This memo sets out a search among 10 crystals that contain germanium for a maximum zone-centre phonon frequency without LO shift of 786 cm⁻¹ within 10 cm⁻¹, calculating one candidate at a time with revPBE in VASP 6.6.1. For each candidate, the mean nearest-neighbour distance from previous calculations is tabulated below.

```
candidate          mean nearest-neighbour distance (Å)
Si2Ge3Sn (I-4m2)                                2.5025
Si5Ge (Imm2)                                    2.3844
Sr2HfGeO6 (Fm-3m)                               2.1285
SiGe7 (Amm2)                                    2.4832
RuGe (CsCl type)                                2.6420
Si2Ge (P3m1)                                    2.4063
Si7Ge (P-4m2)                                   2.3870
NbGe2 (I4/mmm)                                  2.7950
Si3Ge (P3m1)                                    2.3965
SiGe (P-3m1)                                    2.4263
```

The selection draws on earlier results for crystals that contain germanium, in which a larger mean nearest-neighbour distance has mostly been accompanied by a lower maximum zone-centre phonon frequency without LO shift. The first calculation, for Si5Ge, yields 488 cm⁻¹. This is below the target, so a crystal with a smaller mean nearest-neighbour distance was chosen next: Sr2HfGeO6, whose mean nearest-neighbour distance is 2.1285 Å. It gives 787 cm⁻¹. That matches the target of 786 cm⁻¹, so this is the crystal being looked for.